Matching a set width of the top valence band for Bi2Se3 (tetradymite) by varying the pressure

This entry records a search for the pressure that brings the width of the top valence band of Bi2Se3 (tetradymite) to 1.22 eV, with a tolerance of 0.02 eV. Each run uses r2SCAN+rVV10 in the unnamed code. Results can only be obtained for 0, 0.3, 0.7, 1.5, 3, 5 and 10 GPa.

Starting at 1.5 GPa, the result is 1.45 eV. This lies above the target. To establish the direction, a second run is carried out at 10 GPa, which gives 2.34 eV. On a linear estimate from the two latest runs, the target lies near -0.70 GPa. The nearest setting is 0 GPa, giving 1.22 eV. This lies within the tolerance, so the search ends here.